Which strain along the line at right angles to a shortest lattice vector under uniaxial stress gives GeS (single layer) an electron affinity of 3.013 eV, allowing 0.004 eV? The answer comes from calculations with HSE06@PBE, run in GPAW. Before these calculations, all structures were relaxed with a different method, PBEsol. Runs can only be done at -0.8, 0, +0.8 and +1.6 %. Nothing in between is available.

The search begins at 0 %, with a result of 2.980 eV. With the value too low and no trend from one run, the next calculation at -0.8 % gives 2.956 eV.

The linear estimate from the last two runs puts the target near +1.10 %. We run at +0.8 %, the closest setting, and obtain 3.012 eV. This meets the target: at +0.8 %, the value is 3.012 eV.